Finding the biaxial strain in its plane that gives GeSeS (single layer) a chosen mean nearest-neighbour distance

Calculations with PBEsol in GPAW 26.7.0 are used to find out at which biaxial strain in its plane the mean nearest-neighbour distance of GeSeS (single layer) equals 2.481 Å, within 0.002 Å. Only the following settings are available for runs: -1.6, -0.8, 0, +0.8 and +1.6 %.

The first run, at 0 %, gives 2.463 Å. Because stretching a crystal usually moves its atoms apart, a result that is too low points toward +0.8 %. Running at +0.8 %, we obtain 2.472 Å.

Drawing a straight line through the last two results, we expect the target near +1.60 %. We run at +1.6 %, the closest setting available, and obtain 2.481 Å. We have reached the target of 2.481 Å within the tolerance, which ends the search.